The strain along [100] under uniaxial stress is varied for SiGe3 (P-4m2). The aim is a transverse strain of 0.125 %, with a tolerance of 0.030 %. GPAW computes each run with PBE. We can run the calculation at -1.5, -0.75, +0.75 and +1.5 %, and at no other setting.

The first run is at +0.75 %. It gives −0.140 %. The value so far is too low. We know that a crystal that is stretched in one direction usually shrinks across it. The next setting is therefore −0.75 %. It gives 0.140 %. That lies within the tolerance. The search took two runs. Between the runs, the value would be exactly 0.125 % near −0.670 %.